The question here is which pressure brings the minimum direct gap of YScAl2O6 (P-3m1) to 4.21 eV within 0.02 eV, and we address it with PBE in Quantum ESPRESSO 7.5. Runs were possible at 0, 2.5, 5 and 10 GPa and at no other settings, which limits the question to these points.

A first calculation at 0 GPa gives 4.13 eV.
With the first run at a limit of the range and its value too low, the search could move in one direction only. It turned next to 2.5 GPa, and the result was 4.22 eV.
The value is therefore acceptable, and the search concludes after two runs in total.